Suppose we want the volume per atom of Ge2Sb2Te5 (P-3m1) to be 30.278 Å³, give or take 0.030 Å³. What biaxial strain in the (0001) plane is needed? Calculations with rev-vdW-DF2, using Quantum ESPRESSO 7.5, will tell us. Runs are possible at -1, -0.5, 0, +0.5 and +1 %, and at no other settings in between or beyond these.

Starting at 0 %, we obtain 30.142 Å³. With the value currently too low, we can use the fact that stretching a crystal usually gives it more volume. This points us to +1 %, which gives 30.447 Å³. Using a linear estimate based on the last two runs, the target should lie at about +0.45 %. We try +0.5 %, the nearest available setting, which gives 30.294 Å³. That meets the target: at +0.5 % the value is 30.294 Å³.